**Which pressure gives CaO (rock salt) the change in volume per atom we want**

Take CaO (rock salt). Which pressure gives it a change in volume per atom of -11.4 %, to within 0.4 %? We'll find out by running rigid-ion Morse in LAMMPS 22 Jul 2025. The choices are 5, 10, 15 and 20 GPa. Those are the only settings we can run.

First run: 5 GPa. Result: -3.7 %. Too high at the extreme setting. So we can drop that end and look only the other way. 10 GPa is next. The result is -6.7 %. A linear estimate from the last two runs says about 17.8 GPa. Closest available is 20 GPa. It gives -11.3 %. That is close enough to -11.4 %. The search is done after three runs.